Finding the pressure that gives CaGeH2O4 (I-42d) a chosen lattice parameter a

We want the lattice parameter a of CaGeH2O4 (I-42d) to come to 6.971 Å, give or take 0.008 Å, by changing the pressure. Each run is a calculation with PBEsol in VASP. Only the following settings are available for runs: 0, 3, 6 and 9 GPa.

Starting at 0 GPa, we find 7.078 Å. Because pressure usually shortens the lattice parameters, a result that is too high points toward 3 GPa. Running at 3 GPa, we obtain 7.019 Å.

A straight line through the last two runs reaches the target at about 5.4 GPa. The nearest available setting is 6 GPa, which gives 6.967 Å. That is within the tolerance, and the search is complete.